The question here is at which biaxial strain in the (001) plane the mean nearest-neighbour distance of SrF2 (fluorite) reaches 2.551 Å, within 0.001 Å. We answer it with PBE calculations in VASP 6.6.1. The settings we can run are 0, +0.5, +1 and +1.5 %, and those are the only ones available to us.

Starting at +1.5 %, we get 2.556 Å. The result is too high. It helps to recall that stretching a crystal usually moves its atoms apart. Following that, we try +1 %, which gives 2.551 Å. This result is close enough to the target of 2.551 Å, which ends the search.